The question here is which of 9 crystals with the zinc-blende structure has a bulk modulus of 179.91 GPa, within 5.00 GPa. The bulk modulus is calculated for one candidate at a time with SevenNet-l3i5+D3(BJ) in SevenNet 0.13.0. As a starting point, the workflow draws on earlier calculations of the mean nearest-neighbour distance, listed here for every candidate.

```
candidate,mean nearest-neighbour distance (Å)
ZnO,1.990
MgSe,2.563
GaAs,2.461
ZnSe,2.453
HgSe,2.681
BAs,2.067
GaN,1.956
SiC,1.882
CdSe,2.653
```

Earlier results for crystals with the zinc-blende structure indicate that a larger mean nearest-neighbour distance mostly goes with a lower bulk modulus, and the workflow uses this to choose among the candidates.

Starting the search, MgSe is calculated first and gives 46.89 GPa. The result falls short of the target, so the search moves to SiC, whose mean nearest-neighbour distance of 1.882 Å is smaller. It gives 208.25 GPa. From the last two points, a linear estimate suggests a mean nearest-neighbour distance of roughly 2.002 Å. The candidate nearest to this is ZnO, with 1.990 Å, and its result is 142.44 GPa. Drawing a straight line through the two most recent results places the target near a mean nearest-neighbour distance of 1.929 Å. The nearest remaining crystal is GaN, at 1.956 Å, which yields 178.49 GPa. This crystal is therefore the one the search was looking for, and the search ends after four runs.